Which of 10 crystals of space group Fd-3m has an effective electron mass of 2.32 mₑ, within 0.03 mₑ? The effective electron mass is calculated with PBE in VASP, one candidate at a time. From earlier calculations, the band gap is known for every candidate:

| candidate | band gap (eV) |
|---|---|
| Lu2Hf2O7 | 2.7 |
| Ca2Ta2O7 | 2.3 |
| Ba2Ta2O7 | 1.1 |
| Ge2Bi2O7 | 2.1 |
| Ga2Ge2O7 | 0.8 |
| HfS2 | 0.7 |
| Ta2Mn2O7 | 1.4 |
| WN2 | 0.7 |
| La2Hf2O7 | 4.3 |
| Sr2Ta2O7 | 1.6 |

In earlier results for crystals of space group Fd-3m, crystals with a larger band gap mostly show a larger effective electron mass, and the candidates are chosen accordingly.

The search begins with Ca2Ta2O7, which gives 0.72 mₑ. Since the result is too low, La2Hf2O7 is chosen for its larger band gap (4.3 eV). It gives 2.31 mₑ. With the target of 2.32 mₑ met within the tolerance, this crystal is the one that was looked for.